Searching crystals that contain zinc for a target band gap

Using SCAN in VASP 6.6.1, we calculate the band gap of 12 crystals that contain zinc one after another until one reaches 1.1 eV within 0.1 eV. A relaxation with r2SCAN provides the crystal structures used here.

The table below lists the mean atomic mass of each candidate, which is known beforehand.

| candidate | mean atomic mass (u) |
|---|---|
| ZnSn2Se3 (P-3m1) | 90.0 |
| ZnAg2O4 (I4_1/a) | 49.3 |
| Zn2HgS3 (P3m1) | 71.3 |
| ZnSn2O3 (P-3m1) | 58.5 |
| Zn3CdO4 (R-3m) | 46.6 |
| ZnCdGe2O6 (R3) | 41.9 |
| Zn3GaInO6 (R3m) | 43.3 |
| Zn4Hg2TeSe5 (P3m1) | 98.8 |
| Ba2ZnWO6 (Fm-3m) | 62.0 |
| K4ZnAsP (R3m) | 46.8 |
| ZnCdBi4O12 (Pm) | 67.0 |
| ZnCd2O3 (P-3m1) | 56.4 |

The choice follows a trend from earlier results for crystals that contain zinc: those with a higher mean atomic mass mostly show a smaller band gap. The search begins with ZnSn2O3, which yields 0.0 eV. To bring the value up, we select ZnCdGe2O6, whose mean atomic mass of 41.9 u is lower, and obtain 1.8 eV. The last two results place the target at a mean atomic mass of about 48.4 u on a straight line. Nearest among the remaining crystals is ZnAg2O4 (49.3 u), which gave 1.1 eV. This crystal meets the requirement, and no further candidates need checking.